Target: a maximum atomic spin moment of 2.3 μB (within 0.1 μB) among 14 films that contain antimony. Candidates are calculated one at a time with PBEsol using VASP.

For each candidate, the density of states near the Fermi level is known from earlier calculations:

| candidate | crystal structure | film | DOS within 0.2 eV of the Fermi level (states/eV per atom) |
|---|---|---|---|
| CeAgSb2(100) | P4/nmm | 4.4 Å | 1.89 |
| FeSb(10-10) | NiAs type | 3.4 Å | 1.18 |
| PrSbTe(100) | P4/nmm | 4.3 Å | 2.21 |
| CoSb2O6(100) | P4_2/mnm | 4.7 Å | 0.38 |
| TiSbO3(11-20) | R3m | 8.5 Å | 0.50 |
| CaMn2Sb2(11-20) | P-3m1 | 6.3 Å | 0.69 |
| CrPdSiSb(10-10) | – | 7 Å, Si at the surface | 0.62 |
| VSb2(101) | I4/mcm | 6.3 Å | 0.76 |
| PaPbSb(100) | – | 9 Å, Pb at the surface | 1.95 |
| MnPtSb(110) | half-Heusler | 10.9 Å | 0.37 |
| CrPtSb2(10-10) | – | 7 Å, Sb at the surface | 0.50 |
| MnNi2Sb(110) | Heusler | 8.4 Å | 0.64 |
| Cr3NiSb4(10-10) | P-3m1 | 10.3 Å | 0.61 |
| Ti2Cr2Sb3P(10-10) | – | 14 Å, P at the surface | 0.63 |

Among films that contain antimony, a higher density of states near the Fermi level has mostly gone with a smaller maximum atomic spin moment in earlier results. The choice of the next candidate relies on this, within films that contain antimony only.

The search begins with MnPtSb(110), whose maximum atomic spin moment comes out at 3.9 μB. Above target, so a higher density of states near the Fermi level is needed. FeSb(10-10), at 1.18 states/eV per atom, gives 2.3 μB. The value lies within the tolerance, so this crystal is the answer to the search.